This page records a search for the biaxial strain in the (0001) plane that gives BaCd2P2 (P-3m1) a volume per atom of 26.4 Å³, within 0.1 Å³. All runs were made with PBE in VASP. Only the settings -0.8, 0, +0.8 and +1.6 % can be used for the runs.

The search is started at -0.8 %, where 25.8 Å³ results. It is known that stretching a crystal usually gives it more volume. With the current value too low, the search was therefore moved to +0.8 %, which gave 26.4 Å³. Since the tolerance is satisfied, the search stops at this point, after two runs.